PBE calculations in VASP 6.6.1 are used to find the biaxial strain in the (0001) plane at which the maximum zone-centre phonon frequency without LO shift of Na2LiF3 (P-3m1) equals 492.2 cm⁻¹ to within 2.0 cm⁻¹. Runs are available at -2, -1, 0, +1 and +2 % and at no other settings.

The search opens with a run at 0 %, which gives 475.1 cm⁻¹.

Since the result is below the target and one run gives no direction, we add a run at -2 %, which yields 491.4 cm⁻¹.

With this result inside the tolerance, we stop after two runs.